The aim is to find, among 11 films with (110) faces, a crystal whose minimum direct gap is 1.54 eV within 0.05 eV. Each candidate is calculated in turn with PBE in Quantum ESPRESSO 7.5.

The following values of mean nearest-neighbour distance for the candidates come from earlier calculations.

```
candidate,crystal structure,film,mean nearest-neighbour distance (Å)
CsAu(110),CsCl type,9.3 Å,3.737
Ca4ZnO5(110),I4/m,21.1 Å,2.254
InSb(110),–,"9 Å, Sb at the surface",2.857
ZnBeO2(110),I-42d,4.6 Å,1.652
SiS2(110),I-42d,14.0 Å,2.111
SnPb2S3(110),I4/mmm,6.0 Å,2.652
CdS(110),zinc blende,10.5 Å,2.522
ZnSe(110),zinc blende,10.1 Å,2.440
Mg3Zn2O5(110),I4/mmm,8.6 Å,2.121
SrCa2F6(110),Immm,13.0 Å,2.395
SnS2(110),I-42d,8.7 Å,2.364
```

Earlier results for films with (110) faces show that those with a larger mean nearest-neighbour distance mostly have a smaller minimum direct gap, and this guides the choice.

First up is ZnBeO2(110), with a result of 2.77 eV.

That lies above the target. Choosing a larger mean nearest-neighbour distance leads to Mg3Zn2O5(110), at 2.121 Å, which gives 2.41 eV.

That is too high, so a crystal with a larger mean nearest-neighbour distance comes next: ZnSe(110), with 2.440 Å. It gives 1.71 eV.

The last two results, joined by a straight line, suggest a mean nearest-neighbour distance of about 2.517 Å. Among the remaining crystals, CdS(110) at 2.522 Å is closest. It gives 1.53 eV.

This crystal meets the target within the tolerance, which ends the search.